Exercise: at which biaxial strain in the (001) plane does the volume per atom of SrO2 (Cmcm) reach 17.09 Å³, within 0.04 Å³? Calculations with r2SCAN in the unnamed plane-wave code answer this. Runs are possible only at -1, 0, +1 and +2 %.

The first run, at +2 %, gives 17.95 Å³.
The value is too high. We know that stretching a crystal usually gives it more volume, so +1 % is the setting to try, and it yields 17.67 Å³.
A straight line through the last two runs reaches the target at about -1.1 %. The nearest available setting is -1 %, which gives 17.11 Å³.
The result meets the target 17.09 Å³ within the tolerance, so no further run is needed.